**Matching a target Debye temperature within a set of crystals of space group Pm-3m**

Which of 13 crystals of space group Pm-3m has a Debye temperature of 174.0 K, within 10.0 K? Candidates are calculated one after another with PET-OMAD-S, run in UPET. The candidates, with their known mean atomic mass:

```
candidate  mean atomic mass (u)
La3ScP4                    73.2
Pb4TeSe3                  149.2
BaCa3S4                    48.2
CsNa3I4                    88.7
Mg4Se3S                    45.8
Sc3InO                     53.1
Ta3AlC                    116.4
Sc4SbAs3                   65.8
K4ICl3                     48.7
KNa3F4                     23.0
Cs3KH4                     55.2
Ba3PbF8                    64.3
NiPt3Si8                   72.4
```

Previous results for crystals of space group Pm-3m indicate that a higher mean atomic mass mostly comes with a lower Debye temperature. Candidates were chosen with this in mind.

First candidate: K4ICl3. Result: 193.3 K. Above target, so the next candidate has a higher mean atomic mass: Sc3InO at 53.1 u, giving 437.8 K. Contrary to the rule of thumb, the value for Sc3InO lies further from the target. Evidently more than the mean atomic mass matters. The search proceeds. Since the last value exceeds the target, a candidate with a higher mean atomic mass is chosen. Pb4TeSe3 (149.2 u) gives 171.2 K. This crystal is the one sought, and the search ends.